# A search among crystals that contain gallium for a given formation energy

The target is a formation energy of −0.658 eV/atom, within 0.100 eV/atom. There are 14 crystals that contain gallium to choose from. Each is calculated in turn with MACE-MPA-0 in MACE.

The volume per atom of every candidate is known from earlier calculations. We list them below.

<table>
<tr><th>candidate</th><th>volume per atom (Å³)</th></tr>
<tr><td>Ga3BP3N (Amm2)</td><td>16.01</td></tr>
<tr><td>AlGa2AsP2 (I-4m2)</td><td>21.71</td></tr>
<tr><td>Li3Al2GaO6 (P31m)</td><td>10.60</td></tr>
<tr><td>AlGaCu2Se2S2 (C2)</td><td>20.66</td></tr>
<tr><td>AlGa4Sb3As2 (Imm2)</td><td>27.19</td></tr>
<tr><td>Ga3InAs3P (Amm2)</td><td>24.52</td></tr>
<tr><td>GaIn4Sb4As (Cm)</td><td>33.42</td></tr>
<tr><td>ThGaSi (I-4m2)</td><td>21.33</td></tr>
<tr><td>Mn3Ga2Co6Sn (P-3m1)</td><td>12.39</td></tr>
<tr><td>GaInAs2 (Aem2)</td><td>26.69</td></tr>
<tr><td>LaYGa2O6 (P4/mmm)</td><td>11.66</td></tr>
<tr><td>PrGaO3 (cubic perovskite)</td><td>11.81</td></tr>
<tr><td>Sc3Zn2GaO8 (R-3m)</td><td>11.92</td></tr>
<tr><td>GaBiO3 (I4/mcm)</td><td>11.98</td></tr>
</table>

We choose candidates using a trend in earlier results for crystals that contain gallium. In these, the formation energy is mostly higher when the volume per atom is larger. The first candidate is GaInAs2. Its formation energy comes out at −0.284 eV/atom. The value exceeds the target. Ga3InAs3P, whose volume per atom is smaller at 24.52 Å³, is calculated next. It gives −0.299 eV/atom. The result is above the target. The next choice is ThGaSi, with a smaller volume per atom of 21.33 Å³. It gives −0.646 eV/atom. This crystal meets the target. The search took three runs.